### Finding the share of Si replaced by Ti that gives SiC (zinc blende) a set volume per atom

Goal: a volume per atom of 12.18 Å³ ± 0.10 Å³ for SiC (zinc blende), by varying the share of Si replaced by Ti. Calculations: PBEsol, Quantum ESPRESSO 7.5. Only the settings 0, 25, 50, 75 and 100 % are available for runs.

First, at 0 %, the result is 10.33 Å³. With the extreme setting the value is too low, which leaves settings on one side only. 50 % comes next and gives 11.61 Å³. A linear estimate puts the target at about 72 %, so 75 % is next and gives 12.24 Å³. This is within the tolerance of the target, so the search ends.